# Searching point defects in crystals that contain gallium for a given change in volume per atom

The task is to find, among 11 point defects in crystals that contain gallium, a crystal whose change in volume per atom is -1.037 % to within 0.100 %. I run PBE+D3(BJ) calculations in the unnamed plane-wave code for one candidate after another.

Earlier calculations give the distance to the site's neighbours of each candidate, listed in the table below.

```
candidate    crystal structure                                                               defect  mean distance to neighbours (Å)
Ga8Te2Se3S3               P3m1                                           Ge-doped, cell of 48 atoms                            2.628
Ga4TeSe2S                 P3m1                                           Sb-doped, cell of 32 atoms                            2.604
GaInTeSe                   R3m                                           Sb-doped, cell of 28 atoms                            2.630
Ga3TlGe4Te4                 Cm                                           Zn-doped, cell of 24 atoms                            2.593
GaIn3TeSe3                P3m1                                            S-doped, cell of 32 atoms                            2.533
GaIn3S4                   P3m1                                           Cd-doped, cell of 32 atoms                            2.581
Ga2TeSe                   P3m1                                           Sb-doped, cell of 48 atoms                            2.625
Ga2In2TeSe3               P3m1                                           Cd-doped, cell of 32 atoms                            2.677
GaIn3Se4                    Cm  Pb-doped, +1% biaxial strain in the (10-10) plane, cell of 32 atoms                            2.861
Ga2Tl2Se3S                P3m1                                                              8.33% P                            2.362
GaInS2                     R3m                                           Hg-doped, cell of 28 atoms                            2.579
```

I choose the next candidate using a trend from earlier results: in point defects in crystals that contain gallium, a larger distance to the site's neighbours mostly comes with a larger change in volume per atom. First I calculate Hg-doped GaInS2, which gives -1.265 %. The value falls short of the target, so I move to Sb-doped Ga4TeSe2S, whose distance to the site's neighbours of 2.604 Å is larger. The calculation gives 1.196 %. Too high, so the next candidate should have a smaller distance to the site's neighbours. I pick Cd-doped GaIn3S4, with 2.581 Å, which gives -1.030 %. This is the crystal I was looking for, so the search ends here.